**Finding a match for a given degree of spin polarisation near the Fermi level in crystals that contain ruthenium**

Task: find which of 15 crystals that contain ruthenium has a degree of spin polarisation near the Fermi level of 38.01 %, within 4.00 %. The degree of spin polarisation near the Fermi level is calculated for one candidate at a time, with PBEsol in SIESTA 5.4.2. Mean nearest-neighbour distance for each candidate, known from earlier calculations:

```
candidate  structure  mean nearest-neighbour distance (Å)
Ba2TaRuO6     P4/mmm                                 2.15
Al2RuBiO6         R3                                 1.95
MnCoPtRu        P4mm                                 2.54
FeRuBi2O6       C2/m                                 2.03
LaRu2BiO6        R32                                 2.10
Co2RhRu         Cmmm                                 2.55
Co2CuRu         C2/m                                 2.51
CaRuSO2       P4/mmm                                 2.19
FeRu2Si      Heusler                                 2.54
AlRuN2         P-4m2                                 1.90
ScAl2RuO6         R3                                 1.91
BaRuSO2       P4/mmm                                 2.28
CoNiPtRu        Pmmm                                 2.56
RuGe2         I4/mmm                                 2.66
CoPdPtRu        Pmmm                                 2.65
```

In earlier results for crystals that contain ruthenium, mean nearest-neighbour distance and degree of spin polarisation near the Fermi level mostly move in opposite directions. A larger mean nearest-neighbour distance points to a lower degree of spin polarisation near the Fermi level. The next candidate is picked on that basis. First candidate: ScAl2RuO6. Its degree of spin polarisation near the Fermi level is 99.51 %. Too high. Next is a crystal with a larger mean nearest-neighbour distance: Co2CuRu, at 2.51 Å. It gives 11.33 %. The last two results, on a straight line, point to a mean nearest-neighbour distance of about 2.33 Å. BaRuSO2 (2.28 Å) is nearest and gives 9.50 %. BaRuSO2 breaks the rule of thumb. Its result is further from the target, so the mean nearest-neighbour distance alone is not enough. The search continues. Since the result falls short of the target, the next candidate has a smaller mean nearest-neighbour distance. I took Al2RuBiO6 (1.95 Å) and obtained 94.11 %. The result is above target. We move to a larger mean nearest-neighbour distance and pick CaRuSO2 (2.19 Å). Result: 14.79 %. Linear estimate from the last two results: mean nearest-neighbour distance near 2.12 Å. Closest remaining candidate: LaRu2BiO6, at 2.10 Å. Result: 36.36 %. The target was 38.01 %. This crystal meets it, so the search stops.